# Locating a target maximum zone-centre phonon frequency without LO shift within a set of crystals that contain hafnium

The aim was to identify, among 12 crystals that contain hafnium, a crystal whose maximum zone-centre phonon frequency without LO shift is 663.97 cm⁻¹ to within 30.00 cm⁻¹, with each candidate calculated in turn by LAK in VASP. The previously known mean atomic masses of the candidates are collected in the following table.

| candidate | structure | mean atomic mass (u) |
|---|---|---|
| SrHfS3 | cubic perovskite | 72.46 |
| HfSiC2 | P-4m2 | 57.65 |
| HfNiSi | half-Heusler | 88.42 |
| HfSi2GeO8 | Immm | 36.27 |
| HfSiO4 | F-43m | 45.10 |
| HfNiGe | half-Heusler | 103.27 |
| HfPbO3 | cubic perovskite | 86.74 |
| HfPtSi | half-Heusler | 133.89 |
| HfN | rock salt | 96.25 |
| HfO2 | P4_2/nmc | 70.16 |
| SrHfO3 | cubic perovskite | 62.82 |
| SrHfSe3 | cubic perovskite | 100.60 |

Earlier results for crystals that contain hafnium show that those with a higher mean atomic mass mostly have a lower maximum zone-centre phonon frequency without LO shift. This guides the choice among the candidates. The first candidate is SrHfS3, with a calculated maximum zone-centre phonon frequency without LO shift of 341.77 cm⁻¹. With the result below the target, we turned to HfSi2GeO8, whose mean atomic mass of 36.27 u is lower, and found 937.97 cm⁻¹. On a linear estimate, the target should be met at a mean atomic mass near 52.90 u. HfSiC2, with a mean atomic mass of 57.65 u, is the nearest of the remaining crystals and gives 771.35 cm⁻¹. On a linear estimate from the two most recent results, the target corresponds to a mean atomic mass near 71.43 u. The closest remaining candidate is HfO2, at 70.16 u. Its result is 674.81 cm⁻¹. This crystal is therefore the one that was looked for, and the search ends after four runs.